The search covers 10 crystals that contain tin. Its aim is a band gap of 1.70 eV, within 0.07 eV. Each step is one calculation with PBEsol in FLEUR. The crystal structures had been relaxed beforehand with PBE.

Already known for all candidates is the mean atomic mass. It appears in the table.

```
candidate,mean atomic mass (u)
NiCuAgSn (Pmn2_1),87
SnSiO4 (Cmmm),35
Ni2CuSn (P4/mmm),75
CoNiCu4Sn2 (Amm2),76
CdSn2O5 (Cmcm),54
CsSnBr2Cl (P4/mmm),89
GeSnTe2 (P4/mmm),112
HfSn3O8 (Pmmm),55
GaNi6Sn (P-6m2),68
Si3SnO8 (Immm),28
```

This search draws on earlier results for crystals that contain tin. In those, the band gap was mostly smaller when the mean atomic mass was higher. The next candidate is chosen accordingly.

The calculation for CoNiCu4Sn2 comes first. Its band gap is 0.00 eV.

The target is higher. Hence SnSiO4 is tried, whose mean atomic mass is lower at 35 u. Its value is 1.73 eV.

This is the crystal sought. The search stops after two runs.